## A screen of crystals that contain aluminium by refractive index

We looked for a crystal among 11 crystals that contain aluminium whose refractive index is 2.194, with a tolerance of 0.030. Each candidate was calculated in turn with PBE in VASP.

Earlier calculations give us the minimum direct gap of each candidate, listed in the following table.

| candidate | structure | minimum direct gap (eV) |
|---|---|---|
| AlB2N3 | Imm2 | 3.3 |
| AlBiO3 | R3c | 3.0 |
| Sc2AlN3 | Immm | 1.6 |
| Al2BN3 | Cmc2_1 | 4.9 |
| Li2ScAlO4 | P-3m1 | 3.5 |
| ScAl2InN4 | P3m1 | 1.6 |
| Al3InN4 | C2/m | 2.9 |
| Al2SeS | Pmn2_1 | 1.8 |
| Al2InN3 | Immm | 2.4 |
| AlB5N6 | P31m | 5.2 |
| Al4AsP3 | R3m | 2.3 |

Among crystals that contain aluminium, earlier results show that a lower refractive index is mostly found where the minimum direct gap is larger. This guided our choice. First we calculated AlB5N6: 2.161. This is too low, so next we tried a crystal with a smaller minimum direct gap: Al2BN3, whose minimum direct gap is 4.9 eV. It gives 2.175. Since this is within the tolerance of the target, we can stop here.